At which biaxial strain in the (0001) plane does the band gap of MgZnSe2 (P6_3mc) come to 1.571 eV, within 0.020 eV? I tried to answer this with LDA calculations in GPAW 26.7.0. The settings available to me were limited to 0, +1.2, +2.4 and +3.6 %.

The first calculation, at +3.6 %, comes out at 1.153 eV.

Because I had started at an extreme setting and fallen short, there was only one direction left to go. I moved to +1.2 % and obtained 1.456 eV.

Fitting a straight line to the last two runs points to about +0.3 %. The nearest setting, 0 %, gives 1.571 eV.

This falls within the tolerance, and I stopped there.